For WMo4 (C2/m), the share of Mo replaced by Ta is sought at which the lattice parameter a equals 13.0544 Å within a tolerance of 0.0050 Å. The lattice parameter a is calculated with EAM using LAMMPS. Calculations are available only at 0, 3.57, 6.25 and 12.5 %.

Initially, a run is made at 12.5 %. It returns 13.0639 Å.

A value that is too high at the very edge of the range leaves only one direction open. Accordingly, 6.25 % is tried next, with a result of 13.0391 Å. No available setting meets the target. The results for the adjacent settings 6.25 % and 12.5 % bracket 13.0544 Å, yet both fall outside the tolerance. The nearest result is that of 12.5 %, namely 13.0639 Å, and a straight line between the two results reaches the target at roughly 10.1 %.